The question here concerns NiGe (Pnma): what strain along [001] under uniaxial stress brings its transverse strain to -0.3 %, give or take 0.1 %? Calculations with HSEsol, carried out in the unnamed plane-wave code, provide the answer. A run is possible at each of -2, -1, +1 and +2 %, and these are the only settings we can use.

A first calculation at -2 % returns 0.6 %. The result up to this point is too high. It is known that a crystal that is stretched in one direction usually shrinks across it, so the setting has to be shifted accordingly, and with +1 % the calculation gives -0.3 %. The result is close enough to the target value of -0.3 % to fall within the tolerance, and the search is complete after two runs.